Wanted is the strain along [0001] under uniaxial stress at which the maximum zone-centre phonon frequency without LO shift of BN (wurtzite) comes to 1119 cm⁻¹, give or take 2 cm⁻¹. The answer comes from calculations with PBEsol in VASP. Runs are possible only at -1, 0, +1 and +2 %.

The first run is at +2 % and gives 1102 cm⁻¹.

The first run used an end setting. Its result is too low. So the remaining candidates all lie on one side. The run at +1 % comes next. It yields 1109 cm⁻¹.

By a straight line through the last two results, the target lies at about −0.4 %. The nearest setting available is 0 %. There the result is 1116 cm⁻¹.

The value moved the right way but is still short of the target. Going on to −1 % gives 1124 cm⁻¹.

The search ends without a match. Between the neighbouring settings −1 % and 0 %, the results bracket 1119 cm⁻¹. Neither is close enough. The best is 0 %, with 1116 cm⁻¹. A straight line puts the target at about −0.4 %.